Finding one of the crystals that contain oxygen with the wanted Debye temperature

We set out to find which of 14 crystals that contain oxygen has a Debye temperature of 243 K, within 10 K, calculating the Debye temperature with MACE-MPA-0+D3(BJ) in MACE for one candidate at a time.

We started from the known mean atomic mass of all candidates, given in the table below.

| candidate | mean atomic mass (u) |
|---|---|
| InPO4 (I4_1/amd) | 34.96 |
| LaAlSi2O7 (C2) | 30.37 |
| ScIn2Cu3O6 (C2/m) | 46.77 |
| K3Na3Sb2O8 (P2) | 34.86 |
| SrLi2TaNbO7 (P4/mmm) | 40.61 |
| ZrTi5N4O6 (Cm) | 30.16 |
| Hf4Si3GeO16 (P-43m) | 46.95 |
| Lu4S5O (Cm) | 87.62 |
| LaAlAg2O4 (C2/m) | 55.70 |
| AlGaCu2O4 (C2/m) | 35.97 |
| MgHfTiO5 (Amm2) | 41.33 |
| BaSrTiSnO6 (I-4) | 48.75 |
| Te3SeO12 (P-1) | 40.86 |
| Mg4TiSiO8 (F-43m) | 21.51 |

For crystals that contain oxygen, previous results indicate that the Debye temperature tends to be lower where the mean atomic mass is higher, and the choice of the next candidate followed this trend.

The search opened with Te3SeO12, which gave 561 K.

Since the value lay above the target, the next candidate was Lu4S5O, which has a higher mean atomic mass of 87.62 u, and its calculation returned 245 K.

That matches the target of 243 K, and the search was complete.